# Adjusting the pressure to set the lattice parameter b of Ba2Sc4ZrHfO12 (Pm)

To determine at which pressure the lattice parameter b of Ba2Sc4ZrHfO12 (Pm) comes to 8.028 Å (within 0.010 Å), we performed a series of optB88-vdW calculations with SIESTA 5.4.2. Runs can be carried out only at 0, 4, 8 and 16 GPa, with no intermediate settings.

Starting at 8 GPa, we obtain 8.129 Å. So far the value is too high. It is known that pressure usually shortens the lattice parameters, and the search therefore continues with 16 GPa, for which we obtain 8.025 Å. The value is within the tolerance, which ends the search. Interpolation between the runs places the setting for exactly 8.028 Å at roughly 15.77 GPa.